## Matching a wanted net spin moment per atom among crystals of space group P-6m2 that contain sulfur

Which of 8 crystals of space group P-6m2 that contain sulfur has a net spin moment per atom of 0.26 μB, within 0.02 μB? We calculate the net spin moment per atom for one candidate at a time, with PBEsol in VASP 6.6.1. For each candidate, the density of states near the Fermi level from earlier calculations is listed below.

| candidate | DOS within 0.2 eV of the Fermi level (states/eV per atom) |
|---|---|
| V2Te2S | 0.48 |
| VTl2CS | 0.59 |
| Sc2MnSO3 | 0.28 |
| Na2VCS | 0.60 |
| FeSbTe2S2 | 0.65 |
| VIn2CS | 0.65 |
| MnZnS2 | 0.24 |
| Rb2VCS | 0.61 |

The choice is guided by earlier results for crystals of space group P-6m2 that contain sulfur: there, a higher density of states near the Fermi level mostly means a smaller net spin moment per atom.

Starting with Sc2MnSO3, we obtain a net spin moment per atom of 0.67 μB. Since the value is too high, we pick V2Te2S, whose density of states near the Fermi level is higher at 0.48 states/eV per atom. The result is 0.24 μB. The target of 0.26 μB is met, and the search ends with this crystal.